An effective electron mass of 0.26 mₑ, within 0.01 mₑ, is the target for a search among 10 crystals of space group P3m1. Each candidate is calculated in turn with PBE in PySCF 2.15.1. Structural relaxation had been carried out separately, with PBEsol, prior to these calculations.

The table below lists the band gap of each candidate, taken from earlier calculations.

```json
[
  {"candidate": "AlBSbP", "band gap (eV)": 0.7},
  {"candidate": "YGaInN3", "band gap (eV)": 1.2},
  {"candidate": "YAlO3", "band gap (eV)": 2.9},
  {"candidate": "ScAlGaN3", "band gap (eV)": 1.4},
  {"candidate": "YAlInN3", "band gap (eV)": 1.6},
  {"candidate": "LaScO3", "band gap (eV)": 3.6},
  {"candidate": "YScAlN3", "band gap (eV)": 0.3},
  {"candidate": "YZnAgP2", "band gap (eV)": 0.4},
  {"candidate": "Al6As5P", "band gap (eV)": 1.5},
  {"candidate": "HgPbSe2", "band gap (eV)": 0.4}
]
```

Among crystals of space group P3m1, a larger band gap has mostly gone with a larger effective electron mass in earlier results. The choice of candidate is guided by this. The search starts with Al6As5P, which gives 0.38 mₑ. With the result too high, AlBSbP is calculated next, as its band gap of 0.7 eV is smaller. The value obtained is 0.26 mₑ. The crystal sought is thereby found, and no further candidates are examined.